Calculations with PBE+D3 in CP2K are used to find, among 15 films with (10-10) faces, a crystal with an electron affinity of 1.8 eV, within 0.1 eV. The candidates are treated one at a time. Prior to these calculations, the crystal structures were relaxed with PBE.

Previous calculations have established the band gap of each candidate. The table below presents these values.

```
candidate             crystal structure                     film  band gap (eV)
Al3Ga3Sb3As2P(10-10)               P31m                    6.3 Å          0.400
CdS(10-10)                     wurtzite                   10.9 Å          1.463
GaInBiI(10-10)                   P6_3mc                   13.2 Å          0.307
Zn3Te2O(10-10)                        –   11 Å, O at the surface          0.583
GaAs(10-10)                    wurtzite                   10.6 Å          0.845
Al4InN5(10-10)                        –  14 Å, In at the surface          0.751
Zn3Te2Se(10-10)                       –  11 Å, Se at the surface          1.393
ZnS(10-10)                     wurtzite                   13.3 Å          2.173
Zn3Te2S(10-10)                        –   11 Å, S at the surface          1.233
AlN(10-10)                            –  14 Å, Al at the surface          2.688
ZnTe(10-10)                           –  11 Å, Te at the surface          1.570
MgTe(10-10)                    wurtzite                   16.0 Å          2.284
AlInS3(10-10)                       R-3                    7.3 Å          1.456
MgZnO2(10-10)                      R-3m                    4.4 Å          0.848
SiC(10-10)                       P6_3mc          5.4 Å, H-capped          3.240
```

The choice of candidates draws on earlier results for films with (10-10) faces, which indicate that a larger band gap mostly goes together with a smaller electron affinity. The calculation for GaInBiI(10-10), taken first, gives 4.5 eV. Since the result exceeds the target, the next candidate is chosen with a larger band gap. This is SiC(10-10), with a band gap of 3.240 eV, and its calculation yields 1.8 eV. As this value is within the tolerance of the target, the search is concluded, and this crystal is the one sought.